The target is an electronic permittivity of 6.61, within 0.10, among 13 crystals that contain oxygen. Each candidate's electronic permittivity is calculated in turn with LDA in VASP. Structure relaxation was done earlier, with r2SCAN. The band gap for each candidate, from earlier calculations:

```
candidate	structure	band gap (eV)
BaZrO3	cubic perovskite	3.10
CaAlAsO	P6_3mc	2.01
LaAgO2	P6_3/mmc	2.85
CaMgSn2O6	R3	2.74
HfZnO3	R-3	3.88
SiO2	C222_1	5.49
BaPb3O4	I4mm	1.89
AlIn3O6	R3	1.76
YAuO2	R-3m	2.56
GeO2	rutile	1.74
PbTiO3	P4mm	1.68
HfSiO4	I4_1/amd	5.27
CaSnO3	R-3	3.08
```

Among crystals that contain oxygen, a larger band gap has mostly gone with a lower electronic permittivity in earlier results. That guided the choice here.

The first candidate is AlIn3O6, with an electronic permittivity of 4.55. Since the value is too low, the next choice is PbTiO3, whose band gap is smaller at 1.68 eV. The result is 6.57. This is the crystal in question. The search is finished after two runs.